The task is to find which of 15 crystals of three elements has a maximum atomic spin moment of 1.623 μB, to within 0.200 μB. The maximum atomic spin moment is calculated for one candidate at a time with PBE in VASP.

Previous calculations provide the density of states near the Fermi level for each candidate, as follows.

| candidate | structure | DOS within 0.2 eV of the Fermi level (states/eV per atom) |
|---|---|---|
| TiCrC | P3m1 | 0.85 |
| TiCo2Mo | Heusler | 0.76 |
| Fe7CoN2 | P4/mmm | 1.05 |
| Fe5NiRh4 | P4/m | 1.15 |
| MnFe3Co2 | P4/mmm | 0.86 |
| Nd2SeO2 | P-3m1 | 2.27 |
| VCrO3 | R-3 | 0.53 |
| CoAg2Sn | Pmm2 | 0.75 |
| MnFe2Co | P2/m | 1.23 |
| NaDyS2 | R-3m | 1.18 |
| TiFe2Pd | P4mm | 0.82 |
| SmSbTe | P4/nmm | 2.47 |
| FeCoC2 | Pmc2_1 | 0.55 |
| CrMoO6 | P4/mmm | 0.51 |
| CoCuHg2 | P4/mmm | 1.06 |

Past results for crystals of three elements suggest that a higher density of states near the Fermi level mostly means a larger maximum atomic spin moment, and this is used to guide the search.

The first candidate is Fe7CoN2, with a maximum atomic spin moment of 2.939 μB. Being too high, this points towards a lower density of states near the Fermi level. The candidate CrMoO6, with a density of states near the Fermi level of 0.51 states/eV per atom, gives 0.121 μB. The straight line through the two latest results meets the target at a density of states near the Fermi level of about 0.80 states/eV per atom. Among the remaining crystals TiFe2Pd, with 0.82 states/eV per atom, is closest, and its result is 2.837 μB. From the last two results, a linear estimate puts the target at a density of states near the Fermi level of roughly 0.68 states/eV per atom. Among those left, CoAg2Sn is nearest with 0.75 states/eV per atom. It yielded 1.506 μB. That identifies the crystal sought. The search is complete after four runs.